Setting the band gap of AlGa3O6 (Cm) through the biaxial strain in the (001) plane

Which biaxial strain in the (001) plane brings the band gap of AlGa3O6 (Cm) to 2.851 eV? We accept anything within 0.020 eV. To find out, we run PBEsol in VASP. There are runs at -1.6, -0.8, 0, +0.8 and +1.6 %. Those are the only settings we can use.

The search begins at 0 %, which gives 2.706 eV. The result is too low. We need a second point to see the trend. At +1.6 % we get 2.530 eV. Draw a straight line through the last two runs. It hits the target at about -1.32 %. The nearest setting we can use is -1.6 %, and it gives 2.846 eV. That result falls inside the tolerance. The search ends here, with three runs in total.